Among 13 films with (010) faces, we want one whose ionisation energy is 5.00 eV, within 0.07 eV. The ionisation energy comes from PBE calculations in Quantum ESPRESSO, one crystal at a time.

Earlier calculations give the mean nearest-neighbour distance of each candidate. The table lists them.

```
candidate       crystal structure                    film  mean nearest-neighbour distance (Å)
Al2InP3(010)                    –  12 Å, P at the surface                                 2.39
Ge2TeS(010)                    Cm                  12.1 Å                                 2.52
SnS(010)                     Pnma                   6.0 Å                                 2.51
AlGaTlP3(010)                Imm2                   8.0 Å                                 2.41
YSc2N3(010)                  Immm                   7.0 Å                                 2.26
YNbO4(010)                   Imm2                   9.9 Å                                 1.95
Ta2O5(010)                   Cmmm                  13.1 Å                                 1.94
Ge2N2O(010)                Cmc2_1                   5.8 Å                                 1.77
Ga2In3As5(010)                 Cm                   8.5 Å                                 2.55
AlIn2As2P(010)                 Cm                   8.4 Å                                 2.47
TaGaO4(010)                Pmc2_1                   5.0 Å                                 1.96
LiPbIO(010)                  C2/m                   4.1 Å                                 2.11
Zn3TeSeS(010)                  Cm                   4.1 Å                                 2.36
```

Among films with (010) faces, the ionisation energy is mostly lower where the mean nearest-neighbour distance is larger. This is known from earlier results. We choose candidates with it in mind. Candidate 1 is Al2InP3(010). We get an ionisation energy of 5.53 eV. The result is too high, so we go to a larger mean nearest-neighbour distance. The next candidate is Ge2TeS(010) (mean nearest-neighbour distance 2.52 Å). We get 4.99 eV. This is the crystal we were looking for.